# Finding the biaxial strain in the (0001) plane that gives Ta5Si3 (P6_3/mcm) a wanted strain normal to the plane

We look for the biaxial strain in the (0001) plane that brings the strain normal to the plane of Ta5Si3 (P6_3/mcm) to −0.523 %, allowing a deviation of 0.100 %. The runs are PBE calculations carried out in Quantum ESPRESSO. Here the available settings are -2, -1, +1 and +2 %, and results exist for no others.

The search opens with a run at +2 %, which gives −1.033 %. As the value we have is too low, we use the fact that a crystal that is stretched in a plane usually gets thinner across it to decide where to go next. This points to +1 %, for which the calculation gives −0.540 %. With this result inside the tolerance, the search is finished.